I search for the biaxial strain in its plane that gives HfSn2Se5S (single layer) an ionisation energy of 5.887 eV (tolerance 0.010 eV), calculating with PBEsol in GPAW. Runs are possible at -1.5, -0.75, 0, +0.75 and +1.5 % only, so I have to work with those points.

First run at -0.75 %: 5.819 eV.

Too low, and the direction is unknown after one run. Second run at 0 %: 5.885 eV.

Close enough to 5.887 eV. I stop the search after two runs.